This search examines 12 crystals that contain iodine for a band gap of 2.1 eV, with a tolerance of 0.1 eV. Each candidate is calculated individually with LDA, using VASP.

The formation energy of each candidate is known from earlier calculations and is listed below.

```
candidate           formation energy (eV/atom)
Na3ICl2 (P-6m2)                         -1.746
Cs2MgAsI (Ima2)                         -0.945
Sr2FeI6 (Fm-3m)                         -1.312
Cs8Mg4SbAs3I4 (P1)                      -0.941
Mg2SnPI3 (P4/mmm)                       -0.726
FePb2I6 (Fm-3m)                         -0.550
LiLaI4 (Pmc2_1)                         -1.713
Li2ICl (R-3m)                           -1.714
Ba2I2O (Ibam)                           -2.592
CsICl2 (R-3m)                           -1.439
Cs2SnI5Br (I4mm)                        -1.318
MgSn2I6 (P-31m)                         -0.953
```

For crystals that contain iodine, earlier results indicate that the band gap is mostly smaller where the formation energy is higher. This trend is used to choose the next candidate.

1. The first calculation, for Ba2I2O, gives 2.6 eV.
2. Since the result is too high, the search moves to a higher formation energy. The candidate Na3ICl2, whose formation energy is -1.746 eV/atom, gives 2.3 eV.
3. According to a linear estimate based on the last two results, the target corresponds to a formation energy of about -1.182 eV/atom. Sr2FeI6, at -1.312 eV/atom, is the closest candidate remaining and gives 0.4 eV.
4. A linear estimate from the two latest results gives a formation energy of approximately -1.700 eV/atom. Of the candidates not yet calculated, LiLaI4 lies nearest at -1.713 eV/atom, and it yields 2.1 eV.

Accordingly, this is the crystal sought, and the search is concluded.